Dependence of the volume per atom of W2MoS6 (Cm) on the biaxial strain in the (001) plane

Calculations with CHGNet 0.3.0+D3(BJ), performed in the chgnet package, are used to find the biaxial strain in the (001) plane at which W2MoS6 (Cm) has a volume per atom of 17.757 Å³, allowing a deviation of 0.060 Å³. Calculations are available only at the settings -1.2, 0, +1.2 and +2.4 %.

At 0 %, the first calculation yields 17.616 Å³.

It is established that stretching a crystal usually gives it more volume. Since the value so far is too low, the search moved to +2.4 %, where the calculation gave 18.160 Å³.

Since the results at 0 % and +2.4 % fall on opposite sides of the target, a run at +1.2 %, which lies between them, comes next. It yields 17.894 Å³.

Between the neighbouring settings 0 % and +1.2 %, the result passes the target of 17.757 Å³, but neither setting gives a value within the tolerance. The closest result, 17.894 Å³, belongs to +1.2 %. A linear estimate between the two puts the target at about +0.6 %.